Among 13 crystals of space group R3m that contain tin, a crystal is sought with a longitudinal speed of sound of 4.2 km/s, within a tolerance of 0.1 km/s. The longitudinal speed of sound of each candidate is calculated in turn with GFN1-xTB, using tblite.

The volume per atom of each candidate is known from earlier calculations and is listed below.

```
candidate   volume per atom (Å³)
GeSnC12                    7.495
Ge5Sn4Pb                  29.279
Si3Ge4Sn2C                22.200
Si7GeSn2                  24.044
Si3Ge5Sn2                 25.125
Si6GeSn                   23.225
Si8GeSn                   23.016
Si3Sn7                    30.060
Si6SnPb                   24.646
Si3Ge3SnC                 20.332
Si3Ge6Sn5                 26.689
Si4Ge7Sn3                 25.113
Si2Ge2Sn                  24.672
```

The choice is guided by a trend in earlier results for crystals of space group R3m that contain tin: those with a larger volume per atom mostly show a lower longitudinal speed of sound.

The search begins with Si6GeSn, whose longitudinal speed of sound is calculated to be 6.4 km/s.

The result lies above the target. A candidate with a larger volume per atom is therefore selected, namely Si3Sn7, at 30.060 Å³, and its calculation yields 4.2 km/s.

Accordingly, this is the crystal that was looked for, and no further candidates need be examined.